Which thickness of a film with (11-20) faces brings the electron affinity of MgZnTe2 (P3m1) to 3.339 eV, within 0.020 eV? PW91 calculations in GPAW give the answer. Relaxation of the structures was done earlier with PBE, not with the method used here. Settings are limited to 6.7, 8.9, 11.2 and 13.4 Å.

Starting at 11.2 Å gives 3.574 eV. This is above the target. With a single run the direction is unclear, so 8.9 Å is tried next: 3.478 eV. The last step went the right way but not far enough, so the next run goes further, to 6.7 Å: 3.344 eV. This meets the target of 3.339 eV within tolerance, and no further runs are needed.